### Choosing the share of Au replaced by Rh that gives Au (fcc) a target Young's modulus

At which share of Au replaced by Rh does Au (fcc) reach a Young's modulus of 89.96 GPa, within 10.00 GPa? This is answered with PBEsol calculations in Quantum ESPRESSO. Only the settings 0, 25, 75 and 100 % are available for calculation.

The first run, at 100 %, gives 437.65 GPa. At the starting setting, which lies at one end of the range, the value came out too high. All remaining candidates lie on one side of this setting. Of these, 75 % was run next. Its result is 262.04 GPa. The target has not yet been reached in this direction. The next run is at 25 % and gives 94.82 GPa. This is within the tolerance. The search is complete.